The biaxial strain in the (0001) plane at which Cr2AlC (P6_3/mmc) has the wanted volume per atom

I looked for the biaxial strain in the (0001) plane at which the volume per atom of Cr2AlC (P6_3/mmc) hits 11.3 Å³ (tolerance 0.1 Å³), using r2SCAN in VASP. Runs are only available at -1.2, 0, +1.2 and +2.4 %.

First run at 0 %, result 10.9 Å³. The value is too low, and since stretching a crystal usually gives it more volume, the next run uses +2.4 %. It gives 11.3 Å³. That meets the target of 11.3 Å³ within the tolerance, so no further runs are needed.